For CsPbBr3 (cubic perovskite), the density is to reach 4.28 g/cm³, within 0.03 g/cm³. The share of Br replaced by Cl needed for this is found with PET-OMat-S+D3(BJ) calculations in UPET. The available runs are limited to 0, 33.3, 66.7 and 100 %.

The first setting is 100 %. It gives 4.07 g/cm³.

The opening run used the extreme setting at one end. Its result was too low. So the search moves inward to 33.3 %. This gives 4.46 g/cm³.

A straight line through the last two runs reaches the target at about 64 %. The nearest setting available is 66.7 %. It gives 4.28 g/cm³.

This meets the target of 4.28 g/cm³ within the tolerance. The search is complete.